**A search among crystals of space group P3m1 that contain nitrogen for a chosen effective hole mass**

I sought, among 9 crystals of space group P3m1 that contain nitrogen, a crystal with an effective hole mass of 0.440 mₑ within 0.030 mₑ. The effective hole mass was computed with r2SCAN in GPAW, one candidate at a time. The geometries come from an earlier relaxation with PBE.

From earlier calculations, the band gap of each candidate is already known. I list these values in the following table.

| candidate | band gap (eV) |
|---|---|
| B2PN | 0.6 |
| YScGaN3 | 1.2 |
| YAlN2 | 2.4 |
| Ga2InB3N6 | 0.9 |
| ScBN2 | 2.4 |
| ZnSiN2 | 1.1 |
| YScBN3 | 0.5 |
| YScAlN3 | 0.8 |
| ScAlGa2N4 | 2.9 |

In earlier results for crystals of space group P3m1 that contain nitrogen, the band gap and the effective hole mass have mostly risen together, a larger band gap going with a larger effective hole mass. I follow this trend in picking the next candidate. For Ga2InB3N6, the first candidate, I obtain 1.001 mₑ. Since the value exceeds the target, the next candidate should have a smaller band gap. I chose B2PN (0.6 eV) and obtained 0.309 mₑ. The straight line through the previous two points meets the target at a band gap near 0.7 eV. I chose YScAlN3, at 0.8 eV, as the nearest remaining candidate and found 0.440 mₑ. That matches the target of 0.440 mₑ, and the search among the crystals is complete.